Locating the thickness of a film with (10-10) faces at which KAgBr2 (P-3m1) attains a prescribed electron affinity

Calculations with PW91 in SIESTA 5.4.2 are used to determine the thickness of a film with (10-10) faces at which KAgBr2 (P-3m1) attains an electron affinity of 2.8 eV, to within 0.1 eV. At our disposal are runs at the settings 3.7, 7.3, 11 and 14.7 Å and at no others, and it is within this set that the answer has to be found.

We begin at 11 Å, where the calculation gives 3.2 eV.

Being too high, this calls for a change of setting, but its direction cannot be told from one run. A second run at 3.7 Å gives 2.8 eV. The value is within the tolerance, so the search stops at this point.